In this example we ask which of 11 films with (11-20) faces has an electron affinity of 3.252 eV, within 0.050 eV. The electron affinity is calculated for one candidate at a time, using PBE in SIESTA. Before these calculations were made, the structures were relaxed with PBEsol. The table below lists the band gap of each candidate, as known from earlier calculations.

| candidate | crystal structure | film | band gap (eV) |
|---|---|---|---|
| SrMoSnO6(11-20) | P312 | 5.3 Å | 1.57 |
| Al2GaAsP2(11-20) | P3m1 | 7.8 Å | 1.22 |
| MgCd3Te2S2(11-20) | R3m | 4.3 Å | 2.53 |
| GaSb(11-20) | wurtzite | 6.5 Å | 0.54 |
| GaAlSb2(11-20) | R3m | 10.9 Å | 0.53 |
| YAl2InN4(11-20) | R3m | 7.8 Å | 0.84 |
| MgZnHgTe3(11-20) | P3m1 | 6.7 Å | 1.81 |
| AlGaInAs3(11-20) | P3m1 | 4.1 Å | 1.76 |
| InAlN2(11-20) | P3m1 | 9.9 Å | 1.13 |
| Ge(11-20) | P6_3/mmc | 8.0 Å, H-capped | 1.62 |
| AlN(11-20) | wurtzite | 6.2 Å | 2.90 |

Among films with (11-20) faces, a larger band gap has mostly gone together with a smaller electron affinity in earlier results. This helps us decide which candidate to try next. For the first run we choose GaAlSb2(11-20), and obtain 3.975 eV. The result exceeds the target. Following the rule of thumb, we move to a larger band gap and calculate Al2GaAsP2(11-20), whose band gap is 1.22 eV. The result is 4.099 eV. This is a step in the wrong direction, although the rule of thumb suggested otherwise. The band gap is clearly not all that counts, as the case of Al2GaAsP2(11-20) shows. We are above the target, so we look for a larger band gap. The choice falls on AlGaInAs3(11-20), with 1.76 eV, which gives 3.471 eV. A linear estimate from the last two results suggests a band gap of roughly 1.95 eV. Among those left, MgZnHgTe3(11-20) is the nearest, at 1.81 eV. Its result is 3.345 eV. Since the value is too high, the next candidate should have a larger band gap. We take MgCd3Te2S2(11-20) (2.53 eV) and find 3.233 eV. This crystal therefore meets the target of 3.252 eV, and the search is complete. It took five runs.